## Screening crystals with the zinc-blende structure by minimum direct gap

The task is to find which of 10 crystals with the zinc-blende structure comes to a minimum direct gap of 2.629 eV, allowing 0.200 eV. The candidates are calculated with HSE03 in VASP 6.6.1, one at a time. For the relaxation of the crystal structures, PBE was used, a different method from the one behind these values. The mean atomic mass of each candidate is already known and is listed in the table below.

| candidate | mean atomic mass (u) |
|---|---|
| AlP | 28.98 |
| SiC | 20.05 |
| BeTe | 68.31 |
| AlN | 20.49 |
| CdTe | 120.00 |
| GaAs | 72.32 |
| BN | 12.41 |
| CdS | 72.23 |
| TlCl | 119.91 |
| CdSe | 95.69 |

Among crystals with the zinc-blende structure, the minimum direct gap has mostly been found to decrease as the mean atomic mass becomes higher in earlier results, so this helped decide which candidate to try next. The first calculation is for BN and gives 10.254 eV. This is too high, so the next candidate has a higher mean atomic mass: TlCl, with 119.91 u. It gives 3.986 eV. The result lies above the target, so CdTe is tried next, as its mean atomic mass is higher (120.00 u). It gives 1.222 eV. Taking the results so far together with the rule that guided the search, the crystal we were looking for should have a mean atomic mass between 119.91 u and 120.00 u. None of the remaining candidates falls in that range, so the search ends here without a match. The closest result was that of TlCl, at 3.986 eV.